## Worked exercise: finding the strain along [100] under uniaxial stress that gives AlGaSbAs (Pmm2) a chosen transverse strain

The task is to find the strain along [100] under uniaxial stress that brings the transverse strain of AlGaSbAs (Pmm2) to -0.23 %, within 0.05 %. Each run is a calculation with PBE in CP2K. The allowed settings are -2, -1, +1 and +2 %, and no others.

Step 1: run at +2 %. The value is -0.46 %.
Physics helps here: a crystal that is stretched in one direction usually shrinks across it. The current value is too low. So we move to -1 %. Its result is 0.23 %.
A linear estimate from the last two runs gives about +1.0 %. The nearest setting we can use is +1 %. There the value is -0.23 %.
This is within the tolerance. The search ends here.